The aim is to find the share of Mo replaced by W at which the volume per atom of CoIrMo6 (Pm-3) reaches 15.40 Å³, within 0.01 Å³. Calculations with PBE in VASP answer this. Each calculation must use one of the settings 0, 33.3, 50, 83.3 and 100 %. Settings outside this list are not available.

The first run, at 0 %, gives 15.11 Å³.

The first run was made at an extreme setting. Its result was too low. This left only the settings on one side as candidates. The next choice was 33.3 %, which gave 15.20 Å³.

The change was in the right direction but insufficient. The search continues at 50 %, which yields 15.25 Å³.

The last step went the right way but not far enough. The next run is at 83.3 %, further on. It gives 15.35 Å³.

The last two runs suggest, by a linear estimate, a setting of about 100 %. The closest available one is 100 %. It gives 15.40 Å³.

The run at 100 % gives 15.40 Å³, which meets the target. In total, five runs were needed.